# Finding among crystals that contain niobium a crystal with a given formation energy

The aim is to find, among 11 crystals that contain niobium, a crystal with a formation energy of -1.27 eV/atom, accepted within 0.05 eV/atom. Each candidate is calculated separately with HSE06, using the unnamed plane-wave code.

The table below lists the mean nearest-neighbour distance of each candidate, taken from earlier calculations.

| candidate | structure | mean nearest-neighbour distance (Å) |
|---|---|---|
| NbMoAs4 | P2/m | 2.5566 |
| TaNbGe | I4/mmm | 2.6601 |
| TaNbN2 | Pbcm | 2.1871 |
| NbAl10W | P312 | 2.7574 |
| TaNb3 | Fm-3m | 2.8532 |
| Nb4V2C3 | P-3m1 | 2.1136 |
| TaNbMo4 | Cmmm | 2.7313 |
| ZrTa8Nb | P-1 | 2.8420 |
| Nb3V3CoRh | R3 | 2.4846 |
| Ca3NbVO8 | Cm | 1.8808 |
| NbVMo2 | F-43m | 2.7070 |

The choice of candidates is guided by earlier results for crystals that contain niobium: there, a larger mean nearest-neighbour distance mostly comes with a higher formation energy.

For the first candidate, NbMoAs4, the calculation gives -0.49 eV/atom.

The last result exceeds the target, so TaNbN2 is calculated next, with a smaller mean nearest-neighbour distance of 2.1871 Å. It gives -1.24 eV/atom.

The target of -1.27 eV/atom is met by TaNbN2, with a calculated value of -1.24 eV/atom.